Our task concerns GaCo (CsCl type). We look for the share of Co replaced by Ir at which its transverse speed of sound is 2.27 km/s, within 0.01 km/s. The calculations use r2SCAN and run in VASP 6.6.1. Keep in mind that only a few settings are available. They are 0, 50, 75 and 100 %.

We begin at 75 %. The first run gives 2.24 km/s. The target is higher than this. With only one run, the direction is unknown. So we also calculate at 100 %, which yields 1.94 km/s. The direction was wrong. We switch to 50 %, on the other side. This yields 2.27 km/s. This is within the tolerance. So the search stops here.